The question here is at which thickness of a hydrogen-capped film with (101) faces the ionisation energy of C (I4/mmm) reaches 4.3 eV, within 0.1 eV. We answer it with calculations using HSE06 in VASP 6.6.1. The crystal structures were relaxed beforehand with a different method, LDA. Keep in mind that runs exist for 4.3, 6.5, 8.6 and 10.8 Å only.

The first run, at 6.5 Å, gives 3.9 eV. The result is below the target. A single run does not tell us the direction, so a second one follows at 8.6 Å, giving 3.7 eV. This step took us away from the target, so we go to the other side, to 4.3 Å. The result is 4.3 eV. This is within the tolerance, so the search stops here.